Finding the strain along [1-100] under uniaxial stress that gives GaN (wurtzite) a chosen uniaxial stress

Which strain along [1-100] under uniaxial stress gives GaN (wurtzite) a uniaxial stress of −9.064 GPa? A deviation of up to 0.900 GPa is accepted. The uniaxial stress is calculated with PET-OMat-S in UPET. Runs are possible only at -3, -1.5, +1.5 and +3 %.

We start at −1.5 % and get −4.316 GPa. The value so far is too high. Since more stretching needs more tensile stress, the next setting is −3 %. It gives −8.601 GPa. The target is −9.064 GPa, and this result lies within the tolerance. We stop here.